## ScGaN2 (R-3m): adjusting biaxial strain in the (0001) plane to reach a wanted elastic constant C11

We want to find the biaxial strain in the (0001) plane at which ScGaN2 (R-3m) has an elastic constant C11 of 379.07 GPa, within 4.00 GPa. The runs are done with PBEsol, using Quantum ESPRESSO. The calculations are limited to a fixed set of settings, namely -1, 0, +1 and +2 %, and no values in between are available.

The first run, at 0 %, gives 429.74 GPa. That is too high, and from one run we cannot tell which way to go. So we try +1 % as well, which gives 402.93 GPa. Treating the last two runs as lying on a straight line, the target falls at about +1.9 %. At +2 %, the nearest available setting, we find 376.99 GPa. This is within the tolerance, and the search is complete after three runs.